Target volume per atom for SiO2 (P3_221): search over the pressure

Sought is the pressure at which SiO2 (P3_221) has a volume per atom of 11.84 Å³ (within 0.08 Å³). Calculations with PBEsol in the unnamed plane-wave code are used for this. No settings other than 0, 1.5, 3 and 6 GPa are accessible for the runs.

The search is started at 0 GPa, where 12.83 Å³ results.

Because pressure lowers the volume per atom, a value that is too high indicates on which side the next setting should lie. The setting 1.5 GPa was taken and yielded 12.30 Å³.

From a straight line through the last two results, the target is expected near 2.8 GPa. The run is made at 3 GPa and gives 11.88 Å³.

With this, the target of 11.84 Å³ is met within the tolerance, and the search is ended.